For Nb3VO8 (P2/m), the biaxial strain in the (001) plane giving a density of 5.36 g/cm³, with a tolerance of 0.01 g/cm³, was searched for. The calculations were carried out at the SevenNet-0 level using SevenNet. For this search, computations are limited to the settings -4.5, -3, -1.5 and 0 %.

At 0 %, a value of 5.15 g/cm³ was obtained in the first run. So far the result is too low. It is known that stretching a crystal usually lowers its density. Accordingly, -3 % is chosen as the next setting, and 5.28 g/cm³ is obtained. A linear estimate from the two most recent runs gives about -4.8 %. Since -4.5 % is the nearest available setting, it was used. The result was 5.36 g/cm³. The tolerance is met, and the search is concluded with three runs in total.